# A search among crystals of three elements for a wanted value of volume per atom

The question is which of 9 crystals of three elements has a volume per atom of 11.8 Å³, within 0.9 Å³. The volume per atom was calculated for one candidate at a time, with PET-OMAD-S in UPET. Below, the candidates are listed with their mean atomic mass, known in advance.

```
candidate  structure  mean atomic mass (u)
Mg4AgAu3       Im-3m                  99.5
AlAgS2         I-42d                  49.7
Zr4AlCd        P-6m2                  84.0
K4PbTe3       I4/mcm                  93.3
Nb2VC3         P-3m1                  45.5
KLiTe2      P6_3/mmc                  75.3
YAl3C3      P6_3/mmc                  29.4
Cd2SeS        Pmn2_1                  84.0
Si3PbC4         P3m1                  42.4
```

The choice of the next candidate is guided by earlier results for crystals of three elements, in which a higher mean atomic mass mostly coincided with a larger volume per atom.

1. The calculation for KLiTe2, the first candidate, gives 33.9 Å³.
2. That is too high, so the next candidate should have a lower mean atomic mass: YAl3C3, at 29.4 u. It gave 12.4 Å³.

This is the crystal in question, and the search ends after two runs.